The aim was to find the biaxial strain in the (10-10) plane at which the volume per atom of AlIn2Cu3O6 (P-3m1) reached 12.710 Å³, within 0.010 Å³. Calculations with SevenNet-l3i5 in SevenNet 0.13.0 were used to answer this. The workflow allowed runs at -1, -0.5, 0, +0.5 and +1 % and at no other settings.

Starting at 0 %, the calculated value was 12.815 Å³. Because stretching a crystal usually gives it more volume, a result that was too high indicated which side to search next. The workflow ran -0.5 % and obtained 12.764 Å³. A straight line through the last two runs reached the target at about -1.03 %. The nearest setting available was -1 %, which gave 12.714 Å³. This value was accepted as within the tolerance, which ended the search.

For reference, the runs described above are listed below in the order in which they were made.

```
strain (%),volume per atom (Å³)
0,12.815
-0.5,12.764
-1,12.714
```